### Which of the crystals that contain aluminium has the wanted minimum direct gap

We want a crystal with a minimum direct gap of 3.9 eV, to within 0.1 eV, from a list of 11 crystals that contain aluminium. The calculations, with r2SCAN in VASP, go one candidate at a time.

For each of the candidates, the volume per atom is known from previous calculations:

```
candidate   structure  volume per atom (Å³)
AlGaCu2O4        Imm2                10.443
Al3B2As2P3        R3m                17.787
Al5GaN6        P4/mmm                 8.425
LaAlBi2O6      Pmn2_1                15.493
Al4SbAsP2       I-42m                23.094
Al3BP4           Amm2                18.212
AlB2N3             Cc                 8.922
TaAlO4           P2/c                10.057
Al5In3N8         P3m1                12.274
LiAlSe2           R3m                23.037
AlIn5N6            R3                14.614
```

Among crystals that contain aluminium, a larger volume per atom has mostly gone together with a smaller minimum direct gap in earlier results, and the search makes use of this.

The first candidate is Al3BP4, whose minimum direct gap comes out at 1.3 eV.

This is too low, so the next candidate should have a smaller volume per atom: Al5GaN6, with 8.425 Å³. It gives 4.0 eV.

With this, the target of 3.9 eV is met within the tolerance, and the search among the crystals is over.